The question is which share of As replaced by P gives InAs (zinc blende) a density of 5.2 g/cm³, allowing 0.1 g/cm³. It is settled by PBEsol calculations in VASP. Calculations are available only at the following settings: 0, 25, 50, 75 and 100 %.

Starting at 100 % yields 4.8 g/cm³. Too low a value at the very first setting, which lies at one end of the range, leaves settings on one side only. Of these, 75 % is tried next and gives 5.0 g/cm³.

Drawing a straight line through the two latest results puts the target near 50 %. At 50 %, the nearest setting, the result is 5.2 g/cm³. The search is complete after three runs, since the result lies within the tolerance.